For MnTe (NiAs type), the biaxial strain in the (0001) plane that gives a density of 6.838 g/cm³ within 0.020 g/cm³ is determined with LDA, using CP2K. Runs are restricted to 0, +1.2, +2.4 and +3.6 %.

The first run, at 0 %, gives 7.042 g/cm³.

Because stretching a crystal usually lowers its density, and the value so far is too high, the search was moved to +2.4 %. A value of 6.874 g/cm³ was found.

The last step went the right way but not far enough, so +3.6 %, further on, is run next. It gives 6.797 g/cm³.

6.838 g/cm³ is bracketed by the results for +2.4 % and +3.6 %, two neighbouring settings, but neither result is within the tolerance, so no setting is found. The nearest result, 6.874 g/cm³, was obtained for +2.4 %. Interpolation along a straight line between the two gives about +3.0 %.